Finding the biaxial strain in the (0001) plane at which HfTiNbN3 (P3m1) reaches a target density

To find the biaxial strain in the (0001) plane that gives HfTiNbN3 (P3m1) a density of 9.65 g/cm³ (within 0.01 g/cm³), I ran a series of PBEsol calculations in GPAW. The set of settings is fixed at -2.4, -1.6, -0.8 and 0 %, and runs outside that set are not possible.

A first run at -1.6 % comes out at 9.73 g/cm³. Here it helps to recall that stretching a crystal usually lowers its density. The value is currently too high, so the next run uses -0.8 % and gives 9.65 g/cm³. That counts as a match for the target, and the search is finished after two runs.